For InBAsP (Pmn2_1), we look for the biaxial strain in the (001) plane at which the density comes to 5.201 g/cm³, allowing 0.008 g/cm³ either way. We use PBEsol in VASP for each calculation. We can only run the calculations at the following settings: -2.4, -1.6, -0.8 and 0 %. Values in between are not available.

For a start, we try 0 %, which gives 5.149 g/cm³. So far the value is too low. Here some physics helps: stretching a crystal usually lowers its density. Following that, we try −1.6 % and get 5.249 g/cm³. With a straight line through the two latest results, we expect the target near −0.83 %. The nearest setting we have is −0.8 %, and there we get 5.198 g/cm³. We have hit the target of 5.201 g/cm³ closely enough, so no more runs are needed. In total the search took three runs.